The volume per atom of crystals that contain lead and the search for a specified value

Calculations with r2SCAN, performed in the unnamed code for one candidate at a time, are used to find which of 10 crystals that contain lead has a volume per atom of 24.0 Å³ to within 0.5 Å³.

The candidates are listed below together with their mean atomic mass, which is known beforehand.

```
candidate           mean atomic mass (u)
LaHfAlPbO6 (F-43m)                 64.76
Ni3SnPbS2 (R-3m)                   80.87
TaRuPb2O6 (P4/mmm)                 79.24
Si2GePb3C6 (P31m)                  68.54
HfSnPb2O6 (Pmm2)                   80.76
BePbS2 (I4/mcm)                    70.08
SrTi2PbO6 (I-42m)                  48.65
Cd4PbSe5 (C2/m)                   105.17
PbSeO (P2_13)                     100.72
Pb4Se3S (P-6m2)                   137.22
```

Among crystals that contain lead, a higher mean atomic mass has in earlier results mostly gone with a larger volume per atom, and the selection is guided accordingly.

Starting with SrTi2PbO6, one obtains a volume per atom of 12.1 Å³.

The value is below the target. A higher mean atomic mass is therefore sought, and Ni3SnPbS2 (80.87 u) is calculated next, giving 17.0 Å³.

According to a linear estimate based on the last two results, the target corresponds to a mean atomic mass of about 126.90 u. Pb4Se3S, at 137.22 u, is the closest candidate remaining and gives 35.1 Å³.

Drawing a straight line through the two most recent results, one expects the target at a mean atomic mass of roughly 102.66 u. Among those left, PbSeO (100.72 u) is nearest, and its result is 19.5 Å³.

The last two results, joined by a straight line, point to a mean atomic mass of about 111.25 u. Calculation for the nearest remaining candidate, Cd4PbSe5 with 105.17 u, returns 24.1 Å³.

It is thus the crystal that was sought, and the search ends here.